This search covers 10 carbon-doped crystals that contain silicon. The target maximum gap near the Fermi level is 0.37 eV, with a tolerance of 0.08 eV. One candidate at a time is calculated with PBE, using GPAW.

We already have the change in volume per atom of each candidate from earlier calculations. The values are as follows.

```
candidate  crystal structure                                                              defect  change in volume (%)
SiGe                    Imm2  C-doped, −1.2% biaxial strain in the (110) plane, cell of 32 atoms                  -2.1
Si5Ge                  P-3m1                                           C-doped, cell of 36 atoms                  -3.8
SiGeN2O                   Cm                                           C-doped, cell of 30 atoms                   1.1
Si                   diamond                                           C-doped, cell of 54 atoms                  -2.2
Si2GeN4                  R3m                                           C-doped, cell of 28 atoms                   1.0
Si3Ge3N8                Imm2                                           C-doped, cell of 28 atoms                   1.0
Si7Ge3                  Imm2                                           C-doped, cell of 30 atoms                  -4.6
Si5GeN8                   Pm                                           C-doped, cell of 42 atoms                   0.8
BaSi6N8                 Imm2                                           C-doped, cell of 30 atoms                   0.9
Si3N4                  I-43d                                           C-doped, cell of 28 atoms                   1.2
```

For carbon-doped crystals that contain silicon, earlier results link change in volume per atom and maximum gap near the Fermi level. When the change in volume per atom is larger, the maximum gap near the Fermi level is mostly larger as well. This guides the search.

The first crystal tried is C-doped Si2GeN4. The result is 1.66 eV. This is above the target. A smaller change in volume per atom should help. C-doped Si has a change in volume per atom of -2.2 %, and its result is 0.32 eV. The value meets the target of 0.37 eV. The search ends with this crystal.